The 11 crystals that contain magnesium are searched for a band gap of 2.8 eV, within 0.1 eV, by calculating one candidate at a time with vdW-DF2 in SIESTA. The crystal structures were relaxed beforehand with PBE.

Each candidate's mean atomic mass is known beforehand and listed below.

```
candidate,structure,mean atomic mass (u)
MgCu3O4,P-43m,34.87
Mg2CuAgAs2,P-4m2,61.65
Mg3ScAg4,Im-3m,68.67
MgHfZn4,Pmma,77.39
MgZn3Si2Sn2N8,C2,39.13
Mg3ZnSi2Sn2N8,C2,34.00
MgZnAl4O8,F-43m,23.26
Mg3Te2Se,P6_3mc,67.85
MgCd3O4,P-43m,53.19
MgTi2O5,Cmcm,25.00
La2MgTiO6,P2_1/c,44.60
```

In earlier results for crystals that contain magnesium, the band gap is mostly smaller where the mean atomic mass is higher. Candidates are chosen accordingly.

For MgZn3Si2Sn2N8, the first candidate, the band gap is 1.7 eV. The result is too low, so MgTi2O5 follows, with a lower mean atomic mass of 25.00 u. It yields 2.8 eV. The value falls inside the tolerance, so the search stops with this crystal.